### Searching films with (11-20) faces for a given surface energy

Which of 13 films with (11-20) faces has a surface energy of 0.289 J/m², within 0.050 J/m²? The surface energy was calculated for one candidate at a time with PET-OMAD-S in UPET 0.3.1.

For each candidate, the mean nearest-neighbour distance has already been calculated. These values are collected below.

```
candidate           crystal structure   film  mean nearest-neighbour distance (Å)
Ga3In2As5(11-20)                  R3m  8.2 Å                                2.480
GaInSbP(11-20)                   P3m1  6.3 Å                                2.486
Mg2Zn3S5(11-20)                   R3m  5.8 Å                                2.302
HgCdSe2(11-20)                   P3m1  6.5 Å                                2.587
CdPbTe2(11-20)                   R-3m  6.6 Å                                2.919
Al3In2P5(11-20)                   R3m  8.0 Å                                2.390
Zr4CN3(11-20)                    R-3m  4.9 Å                                2.208
Cd2TeS(11-20)                     R3m  8.9 Å                                2.556
ScGaN2(11-20)                    P3m1  6.8 Å                                1.925
ZnCdTeSe(11-20)                   R3m  4.3 Å                                2.477
Al3Ga2SbAs4(11-20)                R3m  4.1 Å                                2.432
GaCuO2(11-20)                P6_3/mmc  7.6 Å                                1.854
MgZnO2(11-20)                    P3m1  4.9 Å                                1.907
```

Within films with (11-20) faces, the mean nearest-neighbour distance and the surface energy have mostly moved in opposite directions in earlier results, those with a larger mean nearest-neighbour distance having a lower surface energy. The next candidate is chosen accordingly.

For Al3In2P5(11-20), the first candidate, the calculated surface energy is 0.821 J/m². The next candidate is HgCdSe2(11-20), selected for its larger mean nearest-neighbour distance of 2.587 Å, since the previous value was too high. Its result is 0.245 J/m². HgCdSe2(11-20) meets the target with 0.245 J/m².